Among 8 crystals of space group R-3c, the aim is to find one whose transverse speed of sound equals 3.110 km/s to within 0.100 km/s. Candidates are calculated one after another with PET-OMat-S in UPET 0.3.1. The following table reports the mean nearest-neighbour distance of each candidate from earlier calculations.

```
candidate  mean nearest-neighbour distance (Å)
LuBO3                                   1.5578
Co3C                                    1.8759
ScBO3                                   1.5396
Al2O3                                   1.8735
Pd2RuBi3                                2.7934
InBO3                                   1.5499
AlBO3                                   1.4997
Ga2S3                                   2.4185
```

Among crystals of space group R-3c, a larger mean nearest-neighbour distance mostly goes with a smaller value of transverse speed of sound, according to earlier results. The search makes use of this. First, AlBO3 is calculated, giving a transverse speed of sound of 5.993 km/s. Because the result is too high, Ga2S3 is calculated next. Its mean nearest-neighbour distance of 2.4185 Å is larger, and it yields 2.338 km/s. This result is too low, so the next candidate has a smaller mean nearest-neighbour distance: Co3C, with 1.8759 Å. It gives 3.110 km/s. This crystal fulfils the condition, which concludes the search.